Which of the crystals of four elements has the desired volume per atom?

Among 11 crystals of four elements, I looked for one with a volume per atom of 24.75 Å³ (within 0.70 Å³), calculating candidates one by one with PBE in VASP 6.6.1.

The mean atomic mass is already known for all candidates:

```
candidate   structure  mean atomic mass (u)
CaMgZnN2         P2/c                  31.6
BaCaV2O6        P-6m2                  37.5
RbKIBr         P4/mmm                  82.8
Al4GaInSb6       P3m1                  85.3
MnInNiSn        F-43m                  86.8
YAlIn2N4           Cm                  50.2
SrTiCu2Se4       Ama2                  72.3
Zn5Te2Se2S         Cm                  77.2
MgAlCuAs2        Pmmm                  52.9
YZnFe2P3         Cmcm                  51.3
HfTiTaAl9        Fmm2                  54.2
```

For crystals of four elements, previous results indicate that the mean atomic mass and the volume per atom tend to rise together: where the mean atomic mass is higher, the volume per atom is mostly larger as well. This informs the order of candidates. The first candidate is BaCaV2O6, with a calculated volume per atom of 13.14 Å³. Too low, so MgAlCuAs2 was next, as its mean atomic mass of 52.9 u is higher. The result was 22.58 Å³. A linear estimate from the last two points places the target near a mean atomic mass of 56.4 u. The closest remaining candidate is HfTiTaAl9, at 54.2 u, which yielded 16.40 Å³. For HfTiTaAl9, the outcome departed from the target instead of approaching it, indicating that the mean atomic mass is only a rough guide. Since the result is below the target, I chose a crystal with a higher mean atomic mass, namely SrTiCu2Se4 (72.3 u), which gave 24.62 Å³. With this result, the crystal sought has been found, after four runs.